### Target band gap in crystals that contain indium

Using r2SCAN in GPAW 26.7.0, the band gap is calculated for candidates from 13 crystals that contain indium in turn until one lies within 0.07 eV of 0.59 eV.

Earlier calculations give the mean nearest-neighbour distance for every candidate, as shown in the following table.

| candidate | structure | mean nearest-neighbour distance (Å) |
|---|---|---|
| In4Cu7Au | P-3m1 | 2.62 |
| InBSbAs | P3m1 | 2.29 |
| InAgSe2 | I4_1/amd | 2.75 |
| Li2MgIn | Heusler | 2.89 |
| Ba2NbInO6 | Fm-3m | 2.20 |
| InSe | I4/mcm | 2.81 |
| ScInCdSe4 | P222 | 2.60 |
| Ga2In2Sb3As | Pm | 2.61 |
| AlInSbP | P-4m2 | 2.55 |
| GaInCdSe4 | I-4 | 2.49 |
| Ga2InAu2 | P6_3/mmc | 2.67 |
| Ti3InC | Pm-3m | 2.29 |
| Y2ScInN4 | I-4m2 | 2.32 |

The candidates are crystals that contain indium. For such crystals that contain indium, earlier results link a larger mean nearest-neighbour distance with a smaller band gap in most cases. The choice relies on this link.

The search starts with Y2ScInN4, which gives 1.24 eV. The value exceeds the target, so the search moves to a larger mean nearest-neighbour distance. GaInCdSe4, at 2.49 Å, gives 1.65 eV. The rule of thumb fails for GaInCdSe4, whose result lies further from the target. The mean nearest-neighbour distance is thus not decisive on its own, and further candidates are calculated. Since the value is above the target, a crystal with a larger mean nearest-neighbour distance is chosen next. This is Ga2InAu2 (2.67 Å), which gives 0.00 eV. Joining the two most recent results by a straight line indicates a mean nearest-neighbour distance of about 2.61 Å. Among those left, Ga2In2Sb3As (2.61 Å) lies nearest and gives 0.00 eV. To bring the value up, AlInSbP is calculated next, with a smaller mean nearest-neighbour distance of 2.55 Å. It yields 0.57 eV. With this result the target of 0.59 eV is met, and the search stops after five runs.